A search was made for the pressure at which the minimum direct gap of C (diamond) equals 7.79 eV to within 0.01 eV, using non-SCC DFTB as implemented in DFTB+. Calculations are available only at 0, 2, 4, 6 and 8 GPa, so the search is confined to these settings.

Starting at 0 GPa, the calculation gives 7.76 eV. With the first run placed at one end of the range of settings and its result too low, the remaining candidates all lay on one side, and the following run, at 2 GPa, gave 7.79 eV. That result falls within the tolerance, which brought the search to an end.